Adjusting biaxial strain in the (110) plane to reach a target volume per atom for Si (diamond)

Using PBEsol in Quantum ESPRESSO, I search for the biaxial strain in the (110) plane that gives Si (diamond) a volume per atom of 20.65 Å³, with a tolerance of 0.05 Å³. The workflow only runs at a fixed set of settings, so I can choose among -1, 0, +1 and +2 % and no other values.

My first run is at +1 % and gives 20.33 Å³. So far the result has been too low. Stretching a crystal usually gives it more volume, which is why I chose +2 % for the next run. The result was 20.64 Å³. The value is within the tolerance, which completes the search in two runs.